Which of the crystals of space group Pmn2_1 has the wanted mean nearest-neighbour distance

The mean nearest-neighbour distance is to be 2.884 Å, within 0.020 Å, for one of 12 crystals of space group Pmn2_1. Candidates are calculated singly with r2SCAN, using VASP.

The candidates are listed below with their mean atomic mass, which is known beforehand.

| candidate | mean atomic mass (u) |
|---|---|
| Ag3Au3Sn2 | 144 |
| HfNiSi2 | 73 |
| InPd2Bi | 134 |
| Li2CdGeS4 | 41 |
| PtRuSiGe | 99 |
| NiRuSiGe | 65 |
| TiNiSi2 | 41 |
| ZnAg2SnS4 | 66 |
| ZrNiSi2 | 52 |
| In2PN | 69 |
| RuAsP | 69 |
| NiIrGe | 108 |

We are guided by earlier results for crystals of space group Pmn2_1: where the mean atomic mass is higher, the mean nearest-neighbour distance is mostly larger as well.

1. Starting with ZnAg2SnS4, the calculated mean nearest-neighbour distance is 2.393 Å.
2. The value is too low. Moving to a higher mean atomic mass, Ag3Au3Sn2 (144 u) gives 2.886 Å.

That is close enough to the target, so this crystal is the answer.